Which of the crystals of four elements has the minimum direct gap I need

The question is which of 13 crystals of four elements has a minimum direct gap of 1.562 eV, within 0.090 eV. I calculated candidates one at a time using r2SCAN+rVV10 in VASP. The crystal structures were relaxed with PBE+D3(BJ) before these calculations.

For each candidate the mean atomic mass is already known and given here.

```
candidate    structure  mean atomic mass (u)
SnPbAsP            R3m                107.95
ZrHfTi2O8         Pmm2                 41.12
AlB3P2N2          Pmm2                 18.67
MgZnSn2O4         P4mm                 48.89
Cd3Bi2S2Cl8       C2/m                 73.53
WMo2Se3S3           Cm                 78.76
InBi2SbS6          R3m                 84.69
AuSbAsBr           R3m                118.39
InH4NF4         I4/mcm                 20.89
Al4TeSe2S         P3m1                 53.19
ZrSn3SeS7         P3m1                 62.56
YVBr2N2            R3m                 54.61
AuAsPBr            R3m                 95.69
```

In earlier results for crystals of four elements, the minimum direct gap is mostly smaller when the mean atomic mass is higher. This trend guides the choice.

1. I started with YVBr2N2, which gives 1.385 eV.
2. Too low. I moved to MgZnSn2O4, whose mean atomic mass is lower at 48.89 u, and got 1.614 eV.

That is close enough to 1.562 eV, so the search ends with this crystal.